The target is a mean nearest-neighbour distance of 2.0682 Å for LiMg14BiO16 (P4/mmm), to within 0.0030 Å. Runs with PBEsol in VASP at different values of the biaxial strain in the (001) plane are used to locate it. The available settings for this search are -2, -1, 0, +1 and +2 %, so the answer has to be taken from these alone.

Starting at 0 %, we obtain 2.0539 Å. With the value too low, the choice of the next setting follows from the fact that stretching a crystal usually moves its atoms apart. Accordingly, +1 % is tried next, and it yields 2.0685 Å.

The search is therefore complete after two runs. Between the runs, the interpolated setting for exactly 2.0682 Å is about +0.98 %.